Which of 10 crystals of space group Pm has a Debye temperature of 330.4 K, within 10.0 K? This was determined by calculating the Debye temperature of one candidate at a time in MACE 0.3.16 with MACE-MPA-0. For each candidate, mean nearest-neighbour distance is already known from earlier calculations and is listed here:

```
candidate	mean nearest-neighbour distance (Å)
AlGa2InSb4	2.6998
Zr2Ni2SiGe3	2.4849
Ni3PtSi2Ge2	2.3458
YScAlN3	2.1382
NiPt3Si4	2.3869
CoIr3Si4	2.3712
La3TiO6	2.2159
VCo3Ni2SiGe2	2.3354
NiPt2RuSi4	2.4005
Sc2AlGa3N6	2.1239
```

Among crystals of space group Pm, Debye temperature mostly falls as mean nearest-neighbour distance rises according to earlier results. This trend was used to pick the next candidate. Sc2AlGa3N6 was calculated first and gives 648.2 K. The value is too high. A candidate with a larger mean nearest-neighbour distance, Zr2Ni2SiGe3 at 2.4849 Å, was calculated next and yields 331.8 K. The search therefore stops here, since this is the crystal that was sought.